## Selection of crystals of space group P3m1 by minimum direct gap

The question was which of 12 crystals of space group P3m1 had a minimum direct gap of 0.89 eV, within 0.20 eV. It was answered by LDA calculations in CP2K 2026.2, one candidate after another.

The table below lists the volume per atom of the candidates, taken from earlier calculations.

```
candidate    volume per atom (Å³)
Ga6In2TeSe7                 25.52
Ga3InP4                     20.95
Zn2HgSeS2                   21.66
LaYO3                       14.35
Al2SbP                      23.94
Si3CO8                      14.87
Al2GaSb3                    28.18
AlIn2AsP2                   24.03
Ga4AsP3                     20.30
GaTlS2                      22.98
Cd6SeS5                     24.92
Al5Ga3As8                   22.27
```

In earlier results for crystals of space group P3m1, those with a larger volume per atom mostly had a smaller minimum direct gap, and this trend guided the search. The search began with Zn2HgSeS2, whose minimum direct gap came out as 0.48 eV. Since the value was too low, Ga3InP4 was calculated next, as its volume per atom of 20.95 Å³ was smaller. The result was 0.65 eV. The value fell short of the target, so the search moved to a smaller volume per atom, taking Si3CO8 (14.87 Å³). It gave 5.33 eV. The straight line through the two latest results met the target at a volume per atom of about 20.64 Å³, and Ga4AsP3, at 20.30 Å³, was the nearest candidate left. It gave 0.92 eV. This crystal met the target of 0.89 eV and was therefore the one sought.